The question was at which thickness of a film with (111) faces the mean nearest-neighbour distance of Ru (fcc) comes to 2.537 Å, within 0.006 Å. I answered it by calculations with PBE in VASP 6.6.1. Runs are possible only at the following settings: 4.4, 8.8, 13.2 and 17.6 Å.

The first run, at 8.8 Å, gave 2.612 Å. The result is too high, but a single run cannot indicate the direction. A second run at 17.6 Å gave 2.648 Å. The direction was wrong. A run on the other side, at 4.4 Å, gave 2.535 Å. With this result the target is met within the tolerance, after three runs.